Adjusting strain along [0001] under uniaxial stress to reach a chosen density of states near the Fermi level in YSc (WC type)

This search varies the strain along [0001] under uniaxial stress for YSc (WC type). The target density of states near the Fermi level is 1.841 states/eV per atom, within 0.005 states/eV per atom. Each run is a calculation with WC in PySCF. The crystal structures were relaxed beforehand with PBEsol, a different method. Calculations can be done at -0.75, 0, +0.75 and +1.5 % and at no other setting.

Run 1 is at +1.5 %. It gives 1.950 states/eV per atom.

The value from the first run is too high. That run used an extreme setting, so only one direction is left. We take +0.75 % next. The result is 1.913 states/eV per atom.

A straight line through the last two runs reaches the target at about -0.71 %. The nearest available setting is -0.75 %. It gives 1.840 states/eV per atom.

The target 1.841 states/eV per atom is met within the tolerance. The search ends here.